PET-MAD-S 1.6 calculations in UPET are used to find at which strain along [111] under uniaxial stress the transverse strain of TiH2 (fluorite) equals -0.57 %, within 0.08 %. The accessible settings are limited to -2.4, -1.2, +1.2 and +2.4 %, and no intermediate values can be run.

The first run, at +1.2 %, gives -0.40 %. At this stage the value is too high. Given that a crystal that is stretched in one direction usually shrinks across it, +2.4 % is the setting to try next, and it gives -0.79 %. None of the available settings gives a result within the tolerance. The target of -0.57 % falls between the results of the neighbouring settings +1.2 % and +2.4 %. +1.2 % is the closer of the two, with -0.40 %, and a straight line between both results meets the target at about +1.7 %.